The aim is to find the share of Ga replaced by In at which AlGa5P6 (Pm) has a volume per atom of 24.40 Å³ (within 0.20 Å³), using PET-OMat-S calculations carried out with UPET. Only the settings 0, 40, 60, 80 and 100 % were accessible in the calculations.

The first run, at 100 %, gives 25.38 Å³.

Here the opening run sat at a limit of the range and came out too high. The search therefore turns to the remaining side, where 80 % gives 24.44 Å³.

That is close enough to 24.40 Å³, and the search concludes after two runs.